The question addressed is which of 9 crystals that contain nitrogen has a mean nearest-neighbour distance of 2.3309 Å, within 0.0090 Å. The mean nearest-neighbour distance is calculated one candidate at a time with PET-OMat-S in UPET.

The following table gives the mean atomic mass, already known, for each candidate.

| candidate | mean atomic mass (u) |
|---|---|
| TiPbAsN (P3m1) | 86 |
| Zr2N (rutile) | 65 |
| Ti2VC2N (I4mm) | 31 |
| YAlN2 (P3m1) | 36 |
| Sc3Al2N5 (I4/mmm) | 26 |
| Al2GaAsN2 (I-4m2) | 38 |
| HfTaNb2N4 (P4mm) | 75 |
| Al2In4Sb3N3 (Cm) | 77 |
| ZrHfN2 (R-3m) | 74 |

Among crystals that contain nitrogen, a higher mean atomic mass has mostly been found together with a larger mean nearest-neighbour distance in earlier results. The choice of the next candidate is guided by this.

A first calculation was made for Al2In4Sb3N3, giving 2.2786 Å.

Since the result was too low, TiPbAsN was chosen next for its higher mean atomic mass of 86 u. A value of 2.3296 Å was obtained.

This crystal is therefore taken to be the one sought, and the search is concluded after two runs.